The target is a maximum gap near the Fermi level of 1.6 eV, within 0.1 eV, among 12 point defects in crystals that contain silicon. We evaluate the candidates singly with r2SCAN+D3(BJ) in the unnamed plane-wave code. Previous calculations supply the distance to the site's neighbours for each candidate, listed here.

| candidate | crystal structure | defect | mean distance to neighbours (Å) |
|---|---|---|---|
| Cd2SiGeO6 | R3 | Bi-doped, cell of 40 atoms | 2.19 |
| CdCu2SiS4 | Pmn2_1 | Zn-doped, cell of 32 atoms | 2.36 |
| Si3SnO8 | Immm | Bi-doped, cell of 48 atoms | 2.10 |
| SiGeSn2O8 | Imm2 | Al-doped, cell of 48 atoms | 1.91 |
| Si3N4 | P6_3/m | C-doped, cell of 42 atoms | 1.81 |
| SrSiO3 | cubic perovskite | S-doped, cell of 40 atoms | 2.24 |
| TiSiO4 | P-6m2 | Al-doped, cell of 36 atoms | 1.73 |
| SiO2 | C2/c | H-doped, cell of 36 atoms | 1.77 |
| SiB3 | Imma | Se-doped, cell of 64 atoms | 2.06 |
| CdSiP2 | I-42d | Ga-doped, cell of 32 atoms | 2.33 |
| ZnCu2SiS4 | Pmn2_1 | In-doped, cell of 32 atoms | 2.62 |
| Si3SnC4 | P-43m | Bi-doped, cell of 64 atoms | 2.15 |

The search draws on earlier results for point defects in crystals that contain silicon, in which the maximum gap near the Fermi level is mostly smaller where the distance to the site's neighbours is larger. The first candidate is Al-doped SiGeSn2O8, and its maximum gap near the Fermi level comes out as 2.9 eV. Since the value lies above the target, we choose a larger distance to the site's neighbours and calculate S-doped SrSiO3 (2.24 Å), which gives 3.1 eV. With S-doped SrSiO3, the value moves away from the target despite the rule of thumb. The distance to the site's neighbours is thus not the only factor, and we go on. Since the value lies above the target, we choose a larger distance to the site's neighbours and calculate In-doped ZnCu2SiS4 (2.62 Å), which gives 0.6 eV. Since the value lies below the target, we choose a smaller distance to the site's neighbours and calculate Zn-doped CdCu2SiS4 (2.36 Å), which gives 1.6 eV. This crystal is the one the search looks for, so it ends here.